Calculations with r2SCAN in VASP are used to find out which strain along [100] under uniaxial stress brings the density of Zr2TaN3 (I4/mmm) to 9.66 g/cm³, to within 0.01 g/cm³. Calculations can only be carried out at the following settings: 0, +1.5, +3 and +4.5 %.

A first run is made at 0 %, and it gives 9.70 g/cm³. At this stage the value is too high. Since stretching a crystal usually lowers its density, the search moved to +3 %, and the calculation there gave 9.60 g/cm³. Drawing a straight line through the last two results puts the target at about +1.2 %. The closest available setting is +1.5 %, and there the value is 9.65 g/cm³. This result is close enough to the target of 9.66 g/cm³, and the search stops after three runs.